At which biaxial strain in its plane does the band gap of Hf3SeS5 (single layer) reach 1.07 eV, within 0.01 eV? This was determined by PBEsol calculations in VASP. Runs can be carried out at -0.75, 0, +0.75 and +1.5 % and at no other settings.

A first calculation at 0 % gives a value of 0.97 eV. The value is too low. To establish which way to move, a further run is made at −0.75 %, with the result 0.87 eV. A linear estimate from the last two results places the target near +0.75 %, so the next run is made at +0.75 %, yielding 1.07 eV. The result is within the tolerance, so no further runs are needed. The search required three runs in total.

The runs described above are listed below in the order in which they were carried out.

| strain (%) | band gap (eV) |
|---|---|
| 0 | 0.97 |
| −0.75 | 0.87 |
| 0.75 | 1.07 |